Status of the search among crystals with the spinel structure for a wanted minimum direct gap

The question is which of 9 crystals with the spinel structure has a minimum direct gap of 4.5 eV, within 0.1 eV. I answer it by calculating the candidates one after another with r2SCAN in VASP. Before these calculations, the structures had been relaxed with PBEsol. Here is the mean atomic mass of every candidate, known in advance.

| candidate | mean atomic mass (u) |
|---|---|
| MnGa2O4 | 36.91 |
| MgSc2S4 | 34.64 |
| Ga2CdO4 | 45.12 |
| MgSc2O4 | 25.46 |
| ZnIn2Te4 | 115.06 |
| In2CdSe4 | 93.99 |
| MnIn2O4 | 49.80 |
| MgSc2Se4 | 61.44 |
| MgIn2O4 | 45.42 |

To choose the next candidate, I relied on earlier results for crystals with the spinel structure: in these, a higher mean atomic mass mostly comes with a smaller minimum direct gap. First I calculated ZnIn2Te4, and the minimum direct gap is 0.4 eV. The value is too low. So the next pick is MgSc2O4, whose mean atomic mass is lower, at 25.46 u. It gives 4.5 eV. This is the crystal I was looking for, so the search ends after two runs.